## Finding the thickness of a hydrogen-capped film with (001) faces that gives Ge (diamond) a chosen ionisation energy

This section describes a search: at which thickness of a hydrogen-capped film with (001) faces does the ionisation energy of Ge (diamond) come to 5.102 eV, within 0.020 eV? The calculations were done with PBE, using VASP. All structures used here were first relaxed with PBEsol. We can run the calculation at 5.7, 7.1, 8.5 and 10 Å, and at no other setting.

A first run at 10 Å yields 4.698 eV. Because the first run already sat at the end of the range and came out too low, every remaining setting lies on one side of it. We therefore continued with 7.1 Å and obtained 4.926 eV. We need to go further in the same direction, and 5.7 Å gives 5.093 eV. Since this is within the tolerance, we stop here.